### Finding the biaxial strain in the (0001) plane that gives TiSe2 (CdI2 type) the wanted Fermi velocity

We looked for the biaxial strain in the (0001) plane at which the Fermi velocity of TiSe2 (CdI2 type) comes to 3.94 ×10⁵ m/s, give or take 0.03 ×10⁵ m/s. All runs were done with PBE+D2 in Quantum ESPRESSO. The structures used here come from an earlier relaxation with PBE+D3(BJ). Keep in mind that results exist only at -1.5, -0.75, 0, +0.75 and +1.5 %.

Starting at 0 %, we get 4.20 ×10⁵ m/s.

Too high so far. To see which way the value moves, we add a run at +0.75 %, which gives 4.02 ×10⁵ m/s.

Right direction, too small a step. A run further along, at +1.5 %, comes out at 3.85 ×10⁵ m/s.

This search has no setting that works. The target of 3.94 ×10⁵ m/s sits between the results for +0.75 % and +1.5 %, which are next to each other among the available settings, and neither is close enough. Of the two, +0.75 % comes nearest with 4.02 ×10⁵ m/s. A linear interpolation gives about +1.10 % for the target.